Density across crystals that contain bromine: finding a crystal with a set value

We are given 16 crystals that contain bromine and need one with a density of 2.549 g/cm³, to within 0.200 g/cm³. Candidates are calculated one by one using PET-OMat-S in UPET 0.3.1. The mean atomic mass of each candidate is already known and listed below.

```
candidate     structure  mean atomic mass (u)
Cs2Ag2IBr5         Fmm2                100.80
Pb2SbBr            P3m1                154.02
Cs2Sn2Br3Cl3       Pmmm                 84.93
RbNbBr3        P6_3/mmc                 83.62
TaBrN              Cmmm                 91.62
EuBi2BrO4        P4/mmm                 89.23
Cu2Br3             R-3c                 73.36
RbMnBr3        P6_3/mmc                 76.02
Bi3Sb4Br3          C2/m                135.37
La5Pb3Br       P6_3/mcm                155.12
K2HBrO           P2_1/m                 35.02
CuAu2Br2Cl         P3m1                108.79
Rb2SnBr3Cl3        Fmm2                 70.63
Cs2InSbBrCl5       I4mm                 75.96
Na3I2Br           P-6m2                 67.11
GaBi3Br3          Pm-3m                133.77
```

To guide the choice, we use a trend from earlier results for crystals that contain bromine: those with a higher mean atomic mass mostly have a higher density.

1. The first candidate is TaBrN, whose density comes out as 8.700 g/cm³.
2. To bring the result down, the search picks a crystal with a lower mean atomic mass: K2HBrO (35.02 u). It gives 2.416 g/cm³.

This is the crystal we were looking for, so the search ends.